### Dependence of the density of states near the Fermi level of KMnP (P4/nmm) on pressure

This experiment determines, with PBE in VASP, the pressure at which KMnP (P4/nmm) has a density of states near the Fermi level within 0.01 states/eV per atom of 0.72 states/eV per atom. No setting other than 0, 2, 4 and 8 GPa can be used in the runs.

First setting: 0 GPa. Result: 0.75 states/eV per atom. The first run used an end setting of the range and its result was too high, so only settings on one side remain. The next is 2 GPa, which gives 0.72 states/eV per atom. With this result inside the tolerance, the search is concluded.